A crystal with a longitudinal speed of sound of 5.650 km/s, to within 0.100 km/s, is to be found among 8 crystals of space group C2/m. Each candidate is calculated in turn with PET-OMat-S in UPET. The following table gives the known mean atomic mass of each candidate.

| candidate | mean atomic mass (u) |
|---|---|
| Fe5Co2 | 56.7 |
| Al2Cu2Pt | 75.2 |
| Sc2AlN3 | 26.5 |
| AlIn4N5 | 55.6 |
| FeRu5Sn6 | 106.1 |
| Al3Cu | 36.1 |
| Zr5C2N3 | 52.2 |
| Hf2TiNbO8 | 52.1 |

The choice was guided by earlier results for crystals of space group C2/m, in which the longitudinal speed of sound is mostly lower where the mean atomic mass is higher.

The calculation for the first candidate, Sc2AlN3, yields 9.711 km/s.

With the result too high, Al2Cu2Pt is taken next, as its mean atomic mass of 75.2 u is higher. It gives 4.779 km/s.

A crystal with a lower mean atomic mass is required, as the last value is too low. Fe5Co2, whose mean atomic mass is 56.7 u, yields 5.692 km/s.

The target of 5.650 km/s is matched within the tolerance by this crystal, and the search was closed after three runs.